**Finding the biaxial strain in the (0001) plane that gives SiGe9 (R3m) the mean nearest-neighbour distance I want**

To find the biaxial strain in the (0001) plane at which SiGe9 (R3m) has a mean nearest-neighbour distance of 2.3985 Å (within 0.0030 Å), I ran a series of PBEsol calculations with the unnamed code. Runs are only possible at -3.6, -2.4, -1.2 and 0 %, so the answer has to come from one of those settings.

Starting at −2.4 %, the calculation yields 2.4045 Å. Because stretching a crystal usually moves its atoms apart, a result that is too high points toward −3.6 %. Running that setting gives 2.3880 Å. No available setting hits the target. The neighbouring settings −3.6 % and −2.4 % bracket 2.3985 Å, yet both miss it by more than the tolerance, with −2.4 % coming closest at 2.4045 Å. Interpolating linearly between them puts the target at roughly −2.8 %.